Which pressure gives Mo2C (Pbcn) a mean nearest-neighbour distance of 2.063 Å, within 0.001 Å? To find out, we calculate the mean nearest-neighbour distance with LDA in the unnamed plane-wave code at several settings. The choice is restricted to 0, 2.5, 5 and 7.5 GPa, since these are the only settings at which a run can be made.

We begin at 0 GPa and obtain 2.075 Å. So far the value is too high. Physics gives a clear hint here: pressure usually brings the atoms closer together. Following that hint, we move to 2.5 GPa and obtain 2.071 Å. By a straight-line estimate from the two latest runs, we need about 7.5 GPa. The closest setting is 7.5 GPa, which gives 2.063 Å. The search is finished, since this value is close enough to 2.063 Å. It took three runs.

Here are all the runs from this section, arranged in the order in which they were performed.

| pressure (GPa) | mean nearest-neighbour distance (Å) |
|---|---|
| 0 | 2.075 |
| 2.5 | 2.071 |
| 7.5 | 2.063 |